At which strain along [1-100] under uniaxial stress does the density of Ti2CN (R-3m) reach 5.00 g/cm³, within 0.01 g/cm³? This is answered here by calculations with PET-MAD-S 1.6 in UPET 0.3.1. Calculations are available only at the following settings: 0, +1.5, +3 and +4.5 %.

A first calculation at 0 % yields 5.12 g/cm³.
The value so far is too high. Since stretching a crystal usually lowers its density, the next setting to try is +1.5 %, which gives 5.08 g/cm³.
From the last two runs, a linear estimate places the target at roughly +4.5 %. The next run is at +4.5 %, the closest available setting, and yields 5.00 g/cm³.
That result is close enough to the target of 5.00 g/cm³, and no further runs are needed.